To find the strain along [100] under uniaxial stress at which LiLaPbP2 (Pmmm) has a volume per atom of 22.476 Å³ (within 0.020 Å³), I did a series of PBE runs with SIESTA. I should mention that I'm limited to -0.75, 0, +0.75 and +1.5 %, and runs at any other setting aren't possible.

The first run, at 0 %, gave 22.594 Å³. Because stretching a crystal usually gives it more volume, a value that is too high tells you which side of the range to search. I therefore went to -0.75 % and got 22.475 Å³. That falls within the tolerance, so no further runs were needed. Interpolating between the runs, exactly 22.476 Å³ would be reached at about -0.744 %.